### Tuning the volume per atom of Ga2AsP (P-4m2) through the biaxial strain in the (100) plane

The aim of this part of the work was to locate the biaxial strain in the (100) plane for which the volume per atom of Ga2AsP (P-4m2) equals 22.47 Å³ within a tolerance of 0.03 Å³. The calculations were carried out with PW91 in SIESTA. Since runs are possible only at -0.5, 0, +0.5 and +1 %, the answer is restricted to these values.

The first calculation, at 0 %, gives 22.66 Å³. It is known that stretching a crystal usually gives it more volume. As the current result was too high, this pointed to -0.5 % as the next setting, and the run there gave 22.49 Å³. The result is thus within the tolerance, and the search concluded after two runs in total.